## Finding the pressure at which NaCNO (R3m) reaches a target minimum direct gap

To find the pressure at which the minimum direct gap of NaCNO (R3m) is 4.63 eV, within 0.02 eV, I ran a series of calculations with PBEsol in Quantum ESPRESSO. I should add that I can only run the calculations at 0, 2.5, 5 and 7.5 GPa and at nothing in between.

To begin with I tried 0 GPa, which gave 4.57 eV. Since the starting run sat at the extreme end of the range and its result was already too low, the search could only move the other way. I tried 5 GPa next and got 4.71 eV. Drawing a straight line through the last two results puts the target at roughly 2.1 GPa. The closest setting I could use was 2.5 GPa, and there the result was 4.66 eV. The search ended without a match. The target of 4.63 eV lies between the results for the neighbouring settings 0 GPa and 2.5 GPa, but neither comes within the tolerance. 2.5 GPa is the closer one, giving 4.66 eV. Interpolating linearly between the two, the target would be reached at about 1.7 GPa.